# Searching among crystals that contain lanthanum for a chosen longitudinal speed of sound

The task is to find, among 15 crystals that contain lanthanum, one with a longitudinal speed of sound of 5.43 km/s, give or take 0.10 km/s. Candidates are calculated one by one with MACE-MPA-0 in MACE.

Earlier calculations already give the mean nearest-neighbour distance of each candidate, as the table below shows.

```
candidate	structure	mean nearest-neighbour distance (Å)
La4Hf3O12	R-3	2.145
La3Lu	Imm2	3.649
LaLu2YO6	Pmn2_1	2.219
La4MnFe3Si4	P-4m2	2.574
NaLiLa2Hf4O12	P1	2.130
Sr2LaIrO6	R-3	2.141
LaSi6	P4/nbm	2.582
LaZn	CsCl type	3.259
LaAuS2	Pnnm	2.478
LaAs	rock salt	3.102
LaScAs2O8	I-4m2	1.829
LaSc2TiO6	R3	2.094
La4Al3GaO12	R-3	2.035
La2ZrHfO7	Imma	2.171
La2ReO5	P4/n	2.115
```

For crystals that contain lanthanum, past results indicate that the mean nearest-neighbour distance and the longitudinal speed of sound tend to move in opposite directions. A larger mean nearest-neighbour distance therefore points to a lower longitudinal speed of sound, which informs the next choice.

First up is LaZn: its longitudinal speed of sound comes out at 3.39 km/s. Since the value is below the target, a crystal with a smaller mean nearest-neighbour distance comes next. LaAuS2, whose mean nearest-neighbour distance is 2.478 Å, yields 3.19 km/s. Here the rule of thumb fails: the value for LaAuS2 moves away from the target, so the mean nearest-neighbour distance cannot be all that matters. The search carries on. To bring the value up, the next choice has a smaller mean nearest-neighbour distance: LaScAs2O8, at 1.829 Å, giving 5.93 km/s. A straight line through the last two results puts the target at a mean nearest-neighbour distance of about 1.947 Å. The nearest of the remaining candidates is La4Al3GaO12, at 2.035 Å, and it gives 6.94 km/s. Contrary to the rule of thumb, La4Al3GaO12 takes us further from the target, a reminder that the mean nearest-neighbour distance is not the whole story. We carry on. Since the value is above the target, a crystal with a larger mean nearest-neighbour distance comes next. LaLu2YO6, whose mean nearest-neighbour distance is 2.219 Å, yields 5.48 km/s. With that result, the search has found its crystal, after five runs.